Target: an ionisation energy of 5.321 eV, within 0.050 eV, among 11 films that contain phosphorus. Candidates were calculated one by one with PBE in VASP.

Earlier calculations give the mean nearest-neighbour distance of each candidate:

| candidate | crystal structure | film | mean nearest-neighbour distance (Å) |
|---|---|---|---|
| Al2Ga3As4P(11-20) | R3m | 8.1 Å | 2.432 |
| GaPO4(100) | I-4 | 10.0 Å | 1.595 |
| GaAlP2(11-20) | R3m | 7.8 Å | 2.352 |
| AlGa3AsP3(010) | Cm | 3.9 Å | 2.325 |
| In5As2P3(11-20) | R3m | 8.6 Å | 2.586 |
| La2ZnP2Te(11-20) | P-6m2 | 9.2 Å | 2.574 |
| K3P(0001) | P6_3/mmc | 10.1 Å | 3.367 |
| In3AsP2(010) | Imm2 | 19.2 Å | 2.584 |
| GaIn2As2P(100) | I-4m2 | 4.2 Å | 2.490 |
| In5As2P2N(11-20) | R3m | 8.3 Å | 2.454 |
| Al3GaAs3P(11-20) | R3m | 10.0 Å | 2.423 |

Going by earlier results for films that contain phosphorus, candidates with a larger mean nearest-neighbour distance should mostly have a lower ionisation energy, so the choice is made on that basis.

First up is La2ZnP2Te(11-20): its ionisation energy comes out at 4.457 eV. That is too low, so next is a crystal with a smaller mean nearest-neighbour distance: AlGa3AsP3(010), at 2.325 Å. It gives 5.606 eV. A linear estimate from the last two points suggests a mean nearest-neighbour distance near 2.387 Å. The closest remaining candidate is GaAlP2(11-20), at 2.352 Å, giving 5.582 eV. The result is above the target, so we moved to Al3GaAs3P(11-20), whose mean nearest-neighbour distance is larger at 2.423 Å. It gives 5.287 eV. This crystal matches the target of 5.321 eV, and the search stops.